**Setting the mean nearest-neighbour distance of GaCuAsCl (Cc) by strain along [010] under uniaxial stress**

For GaCuAsCl (Cc), the strain along [010] under uniaxial stress is sought that brings the mean nearest-neighbour distance to 2.3408 Å, within 0.0006 Å, using PBE calculations in VASP. Only the settings -1.5, -0.75, 0, +0.75 and +1.5 % can be computed.

The search starts at 0 %, which gives 2.3438 Å. The value so far is too high. Since stretching a crystal usually moves its atoms apart, the next run uses -1.5 %, which gives 2.3382 Å. A straight line through the last two runs reaches the target at about -0.80 %. The nearest available setting, -0.75 %, gives 2.3410 Å. The value falls within the tolerance, and no further runs are needed.